Among 10 crystals of four elements, one is sought whose formation energy equals -1.49 eV/atom to within 0.10 eV/atom. Candidates are calculated in turn with PBEsol, using the unnamed plane-wave code. For each of the candidates, the volume per atom is already known from previous calculations and is shown below.

```
candidate	structure	volume per atom (Å³)
ZrHf2TiO8	C222	13.333
ZrTiSiGe	Pm	16.469
Cd2GeSnO6	R3	11.353
Al2GaB3P6	P3m1	15.693
Sc2AgAuO4	P-6m2	13.532
Hg3Pb3Te4Se2	P3m1	37.745
MgCd2CoO4	P3m1	13.721
Zn3CdS3O	Amm2	19.222
Li2Mg2BiAs	Pmm2	19.897
Hf2TiMoO8	Pm	10.752
```

Among crystals of four elements, a larger volume per atom has generally gone together with a higher formation energy in earlier results, and the search makes use of this.

Starting with ZrTiSiGe, one obtains a formation energy of -0.61 eV/atom. Since the value is too high, Cd2GeSnO6 is calculated next, its volume per atom (11.353 Å³) being smaller. The result is -1.45 eV/atom. This crystal is the one sought, and the search concludes after two runs.